### Matching a wanted mean nearest-neighbour distance within crystals of three elements

Which of 17 crystals of three elements has a mean nearest-neighbour distance of 2.696 Å, within 0.030 Å? I worked through them one at a time with r2SCAN+SOC calculations in the unnamed code.

For each candidate I already had the mean atomic mass, shown in this table.

| candidate | structure | mean atomic mass (u) |
|---|---|---|
| CaMoO4 | I4_1/a | 33.34 |
| YScSb | P4/nmm | 85.21 |
| SrWS4 | I4_1/a | 66.62 |
| Ga4PN3 | P-43m | 43.99 |
| Cd2TeSe | R3m | 107.85 |
| ZrHfO4 | I4_1/a | 55.62 |
| Li7SbO6 | R3 | 19.02 |
| MgAuSn | half-Heusler | 113.33 |
| TiZnAg2 | Heusler | 82.25 |
| Zr3TaC4 | Pm-3m | 62.83 |
| LaAlGe | I4_1md | 79.51 |
| Ta6RhIr | Pm-3 | 172.60 |
| VMoN | Imma | 53.63 |
| TaAl6W | P4/mmm | 65.84 |
| Ti2VGe6 | C222 | 64.72 |
| GaCu3N | Pm-3m | 54.87 |
| Ta2Al3Ni | R-3m | 83.59 |

I chose the next candidate using a trend from earlier results: for crystals of three elements, a higher mean atomic mass mostly means a larger mean nearest-neighbour distance.

For CaMoO4, my first candidate, the mean nearest-neighbour distance is 1.888 Å. That is too low. The next candidate has a higher mean atomic mass. It is MgAuSn, at 113.33 u, and it gives 2.781 Å. A linear estimate from the last two results gives a mean atomic mass of roughly 105.72 u, so I went with Cd2TeSe (107.85 u), the closest left, and got 2.702 Å. So this crystal is the answer, after three runs.